The biaxial strain in the (100) plane is varied until the minimum direct gap of Si3GeO8 (C2/m) lies within 0.03 eV of 4.16 eV. The minimum direct gap is obtained with PBEsol in VASP. Only the settings -1.5, -0.75, 0, +0.75 and +1.5 % are available for calculation.

The search starts at +0.75 %, which gives 3.71 eV. The value lies too low. To find which way to go, the next run is at +1.5 %, and it gives 3.57 eV. Drawing a straight line through the last two runs gives about -1.66 %. At -1.5 %, the nearest available setting, the result is 4.16 eV. This is within the tolerance. The search is complete.